Adjustment of the band gap of BeO (wurtzite) by pressure

At which pressure does the band gap of BeO (wurtzite) come to 7.90 eV, to within 0.04 eV? Calculations with PBE in FLEUR are used to answer this. All structures used here were previously relaxed with PBEsol. Calculations are available only at the following settings: 0, 5, 10 and 20 GPa.

The initial setting is 0 GPa, and the corresponding result is 7.65 eV. At the extreme setting used first, the value was too low. This leaves only the settings on one side to be tried. The run at 10 GPa gives 8.11 eV. Linear estimation from the two latest results suggests a setting of about 5.4 GPa. The nearest one available, 5 GPa, returns 7.89 eV. The result is within the tolerance, so no further run is needed. In total, three runs were made.